The question: at which strain along [0001] under uniaxial stress does the density of CsNiCl3 (P6_3/mmc) reach 3.679 g/cm³, within 0.006 g/cm³? Calculations with MACE-MPA-0+D3(BJ) in MACE 0.3.16 answer it. Only the settings -1.2, 0, +1.2 and +2.4 % are open to us.

The starting point is 0 %. There the value is 3.698 g/cm³.

At this point the value is too high. A known fact helps here: stretching a crystal usually lowers its density. It points the search toward +2.4 %. The value for +2.4 % is 3.638 g/cm³.

By a linear estimate, the target lies at about +0.8 %. The nearest setting available is +1.2 %, which yields 3.668 g/cm³.

The target of 3.679 g/cm³ is bracketed by 0 % and +1.2 %. There is no setting between these two. Neither result is within the tolerance. We report +1.2 % as closest, with 3.668 g/cm³. A straight line between the two results hits the target at roughly +0.8 %.